**Matching a chosen formation energy within crystals that contain lead**

Which of 9 crystals that contain lead has a formation energy of -2.86 eV/atom, to within 0.10 eV/atom? The formation energy is calculated with PBEsol in Quantum ESPRESSO 7.5, one candidate at a time. Earlier calculations give the volume per atom of each candidate, as listed below.

| candidate | structure | volume per atom (Å³) |
|---|---|---|
| Cd2SnPb2Se5 | R3m | 25.3 |
| Ca2Au2Pb | P4/mbm | 24.2 |
| Si3Pb | Fmm2 | 25.5 |
| Sr2HfPbO6 | P4/mmm | 14.4 |
| Na4Li8HgPb3 | Pm-3m | 20.9 |
| CaZr2PbO6 | P4/mmm | 14.0 |
| BaHf2PbO6 | P4/mmm | 14.1 |
| HfSi3PbO9 | P-6c2 | 13.7 |
| Pb2SbF | P4/mmm | 26.9 |

Earlier results suggest a rule for crystals that contain lead. Those with a larger volume per atom mostly show a higher formation energy, and the next candidate is picked accordingly.

Starting with Pb2SbF, the result is -0.74 eV/atom. Since the value is too high, Sr2HfPbO6 is chosen for its smaller volume per atom of 14.4 Å³. Its result is -2.57 eV/atom. Above the target, so the search moves to a smaller volume per atom. HfSi3PbO9, with 13.7 Å³, gives -2.82 eV/atom. This is the crystal in question, and the search ends.